### Which of the films that contain selenium has the wanted ionisation energy

The target is an ionisation energy of 5.41 eV, within 0.08 eV. The candidates are 11 films that contain selenium. They are calculated one after the other with PBE0@PBE in GPAW 26.7.0. The geometries used here were relaxed with PBE first.

For each candidate, the band gap is known from earlier calculations. The table shows these values.

```
candidate,crystal structure,film,band gap (eV)
Mg3TeSeS(11-20),P3m1,4.3 Å,4.5
Ge4Se5S3(100),C2,15.3 Å,3.0
Pb2SeS(11-20),R-3m,10.8 Å,1.2
SnPb2SeS2(010),Cm,4.3 Å,2.7
BaSeS(010),Cc,4.9 Å,3.5
Cd4SeS3(010),Cm,8.5 Å,3.3
NaBiSeS(100),Pmn2_1,8.4 Å,1.9
LiInSe2(010),Pna2_1,8.6 Å,3.4
PbSe(001),rock salt,12.4 Å,2.0
CdSe2(001),Pa-3,13.5 Å,2.1
MgZnSeS(11-20),P3m1,12.1 Å,4.0
```

Earlier work on films that contain selenium links band gap to ionisation energy. A larger band gap mostly comes with a higher ionisation energy. The choice of candidates follows this.

The search begins with BaSeS(010). The result is 6.32 eV.

This is too high. The next candidate should have a smaller band gap. SnPb2SeS2(010), at 2.7 eV, gives 5.48 eV.

This crystal is the one we were looking for. The search ends after two runs.